Locating a chosen longitudinal speed of sound within crystals of space group Cmcm

To find which of 11 crystals of space group Cmcm has a longitudinal speed of sound of 6.139 km/s within 0.200 km/s, I calculated the candidates one by one with PET-OMAD-S in UPET. For all candidates, the mean atomic mass is known beforehand. The values are listed below.

```
candidate  mean atomic mass (u)
Ag2SiO3                      49
RbAg2I3                     114
SrPd                         97
ZrSi                         60
YSi                          58
VGaO4                        31
VAlO4                        24
LiTi2N3                      24
VInO4                        38
TiAl2                        34
ScSi                         37
```

Earlier results for crystals of space group Cmcm show that those with a higher mean atomic mass mostly have a lower longitudinal speed of sound. I used this to guide the choice of the next candidate.

The longitudinal speed of sound of SrPd, the first candidate, is 3.329 km/s.

Because this is too low, I picked YSi next, with a lower mean atomic mass (58 u). The calculation yields 6.061 km/s.

The search therefore ends here, with this crystal as the one sought.